Calculations with r2SCAN in the unnamed code are made one candidate at a time, to find which of 12 crystals that contain oxygen has a density of 5.74 g/cm³, within 0.20 g/cm³.

The table below lists the mean atomic mass of each candidate, known beforehand.

| candidate | structure | mean atomic mass (u) |
|---|---|---|
| Na2SO4 | Fddd | 20 |
| YSc2AlSi4O14 | C2 | 25 |
| Li8S3O | Pm-3m | 14 |
| HfSnO4 | P-42_1m | 60 |
| Ba3SrZr2Sn2O12 | I4mm | 56 |
| BaZr2PbO6 | P4/mmm | 62 |
| Ti2WMoO8 | Cm | 42 |
| HfTiSi2O8 | Immm | 34 |
| BaCaHfTiO6 | F-43m | 50 |
| AlInO3 | cubic perovskite | 38 |
| MgZnGe4O10 | Amm2 | 34 |
| ScTaPb2O6 | Amm2 | 74 |

Previous results offer a hint for crystals that contain oxygen: where the mean atomic mass is higher, the density is mostly higher too.

1. The first candidate is Li8S3O, and its density comes out as 1.74 g/cm³.
2. To bring the value up, a crystal with a higher mean atomic mass is chosen: BaCaHfTiO6, at 50 u. It gives 6.35 g/cm³.
3. Going by a straight line through the last two results, the target should sit at a mean atomic mass of about 45 u. Next comes Ti2WMoO8 (42 u), giving 5.71 g/cm³.

The search stops at Ti2WMoO8, whose value of 5.71 g/cm³ meets the target.